We search 10 crystals of space group P6_3/mmc that contain silver for a density of states near the Fermi level of 1.28 states/eV per atom within 0.05 states/eV per atom, computing one candidate at a time with LDA in FLEUR. The crystal structures were relaxed with PBEsol before these calculations. You start from the known mean atomic masses of the candidates, listed below.

```
candidate  mean atomic mass (u)
AgGeB                      63.8
Ag3Au                     130.1
AgBC                       43.6
CuAgSi                     66.5
La3Ag                     131.2
EuAgSb                    127.2
LiAgGe                     62.5
AgSiB                      48.9
Ag                        107.9
AgAu2                     167.3
```

For crystals of space group P6_3/mmc that contain silver, previous calculations show that mean atomic mass and density of states near the Fermi level mostly rise together. A higher mean atomic mass thus points to a higher density of states near the Fermi level, and we choose accordingly. For Ag, the first candidate, you obtain 0.27 states/eV per atom. Too low, so you choose La3Ag, whose mean atomic mass is higher at 131.2 u. The calculation gives 1.31 states/eV per atom. That matches the target of 1.28 states/eV per atom, and the search ends after two runs.